The task is to find, among 12 crystals that contain oxygen, one whose shear modulus is 33.8 GPa within 2.0 GPa. Calculations use PET-OMat-S+D3(BJ) in UPET 0.3.1, one crystal at a time. The volume per atom of each candidate, known from earlier calculations:

| candidate | structure | volume per atom (Å³) |
|---|---|---|
| NiO2 | P-3m1 | 9.988 |
| MgVO3 | Cmcm | 14.248 |
| BaO | rock salt | 21.598 |
| BeMoO4 | F-43m | 19.772 |
| V2WMoO10 | P-4 | 13.625 |
| HfO2 | P4_2/nmc | 11.027 |
| Mg3ZnO4 | P4/mmm | 9.507 |
| Bi2S2O | P4/nmm | 21.623 |
| K3Cr2AgO8 | P-3m1 | 15.987 |
| LaYV2O8 | I-4m2 | 14.397 |
| Li7VO6 | R3 | 8.441 |
| SnSO | P2_13 | 15.834 |

Among crystals that contain oxygen, a larger volume per atom has mostly gone with a lower shear modulus in earlier results, and the choice follows this.

The first candidate is BeMoO4. Its shear modulus comes out at 27.9 GPa. Below the target. A smaller volume per atom is tried with K3Cr2AgO8 (15.987 Å³), which gives 12.4 GPa. The rule of thumb fails for K3Cr2AgO8, whose result moved off target. Since volume per atom is not all that counts, more candidates follow. To bring the value up, V2WMoO10 follows, whose volume per atom of 13.625 Å³ is smaller. Result: 33.9 GPa. This is the crystal that was sought, and the search ends.